The goal is to find, among 10 crystals of space group Pnma, a crystal whose minimum direct gap is 4.24 eV to within 0.20 eV. The minimum direct gap was computed with rSCAN in VASP, candidate by candidate. The atomic positions and cells were relaxed with r2SCAN first, and the calculations here were run on those structures. These are the candidates, along with their mean atomic mass, which is already known:

| candidate | mean atomic mass (u) |
|---|---|
| SrZrO3 | 45.37 |
| AlPO4 | 20.33 |
| In2O3 | 55.53 |
| SrH2 | 29.88 |
| InPO4 | 34.96 |
| ScGaO3 | 32.54 |
| Al2SiO5 | 20.26 |
| CuSbS2 | 62.36 |
| CsClO3 | 43.27 |
| GaPO4 | 27.45 |

Looking at earlier results for crystals of space group Pnma, those with a higher mean atomic mass tend to have a smaller minimum direct gap. I used that to pick candidates.

Starting with Al2SiO5, the calculated minimum direct gap is 6.10 eV.

Too high. Moving to a higher mean atomic mass, the next candidate is ScGaO3 (32.54 u), which gives 5.08 eV.

A straight line through the last two results puts the target at a mean atomic mass of about 42.65 u. Of the candidates left, CsClO3 is closest (43.27 u), and it gives 6.14 eV.

CsClO3 went in the opposite direction to what the mean atomic mass suggested, so the mean atomic mass is only a rough guide. Since the result is above the target, I picked a crystal with a higher mean atomic mass, In2O3 with 55.53 u, and got 0.89 eV.

A straight-line fit to the last two points suggests a mean atomic mass of about 47.71 u. That makes SrZrO3 (45.37 u) the best remaining pick, and it comes out at 4.26 eV.

This crystal fits 4.24 eV, which means the search is over after five runs.